Determination of the strain along [11-20] under uniaxial stress that yields a target mean nearest-neighbour distance in La2LuYO6 (P3m1)

Calculations with PBE in VASP are used to find the strain along [11-20] under uniaxial stress at which the mean nearest-neighbour distance of La2LuYO6 (P3m1) is 2.321 Å, within 0.001 Å. Calculations can be carried out only at 0, +0.5, +1 and +1.5 %.

The initial run is made at +1 % and yields 2.326 Å.
This is too high, and a single run does not show in which direction to move. A second run is therefore made at 0 %, giving 2.337 Å.
The straight line through the two most recent results meets the target at roughly +1.45 %. At +1.5 %, the nearest setting that can be used, the calculation gives 2.321 Å.
Since this is within the tolerance, the search terminates here, having required three runs.